This section looks for the pressure at which the minimum direct gap of BeTe (zinc blende) comes to 3.606 eV (to within 0.005 eV). The calculations use PBE in Elk 10.4.9. Before these calculations, the structures were relaxed with PBEsol. A run may be requested at 0, 2, 4 and 6 GPa, but not at any other setting.

Starting at 0 GPa, we obtain 3.618 eV.

With the first setting already at the limit of the range and its result too high, every remaining candidate lies on one side. Next in line is 2 GPa, with a result of 3.591 eV.

No available setting meets the tolerance. The neighbouring settings 0 GPa and 2 GPa give results on either side of 3.606 eV, and the closest is 0 GPa, at 3.618 eV. Interpolating linearly between them, the target would be reached at roughly 0.9 GPa.